For Ga4Se3S (R3m), the question is which biaxial strain in the (0001) plane gives a density of 4.836 g/cm³, to within 0.010 g/cm³. It is answered with BLYP+D3(BJ) calculations in SIESTA 5.4.2. Calculations are restricted to -1.6, -0.8, 0, +0.8 and +1.6 %, with no values in between.

The search starts at 0 %, which gives 4.774 g/cm³. Current value: too low. As stretching a crystal usually lowers its density, the search turns to −0.8 %, which returns 4.829 g/cm³. That meets the target of 4.836 g/cm³ within the tolerance, and the search stops after two runs.